### Number of layers needed for a chosen minimum direct gap in WO2 (P6_3/mmc)

Goal: find the number of layers that gives WO2 (P6_3/mmc) a minimum direct gap of 2.333 eV, to within 0.010 eV. Each run is a GLLB-SC calculation in GPAW 26.7.0. All crystal structures had been relaxed with rev-vdW-DF2 before these calculations. Calculations exist for 1, 2, 3 and 4 layers and for no other settings.

We start at 4 layers. The result is 2.046 eV. After a first run at the end of the range that came out too low, only one direction is left. 2 layers gives 2.145 eV. Right direction, but too short. We continue to 1 layer and get 2.333 eV. The result meets the tolerance. We stop here.

The following table gives every run in sequence.

| layers | minimum direct gap (eV) |
|---|---|
| 4 | 2.046 |
| 2 | 2.145 |
| 1 | 2.333 |